Calculations with SCAN in GPAW 26.7.0 are made one candidate at a time, to find which of 10 crystals of space group P-3m1 has a band gap of 3.92 eV, within 0.20 eV. These values rest on structures that had already been relaxed with a different method, r2SCAN. For every candidate, the mean atomic mass is known in advance, as follows.

```
candidate    mean atomic mass (u)
YAl5N6                       25.7
Y2SbTe2S                     97.8
Sn2PbTe3                    137.9
LaAl2BiO6                    49.8
LaScAl2O6                    33.4
SrHg2As2                    127.7
LiYCu2P2                     47.5
Y2NbTe2S                     93.0
LaYAl2O6                     37.8
Li2LaYCu4P4                  51.6
```

A useful pattern holds for crystals of space group P-3m1 in earlier results: a higher mean atomic mass mostly comes with a smaller band gap.

1. The search starts with SrHg2As2, which gives 0.00 eV.
2. Since the value is below the target, LaScAl2O6 follows, its mean atomic mass of 33.4 u being lower. It returns 4.02 eV.

This crystal fits, and the search ends here.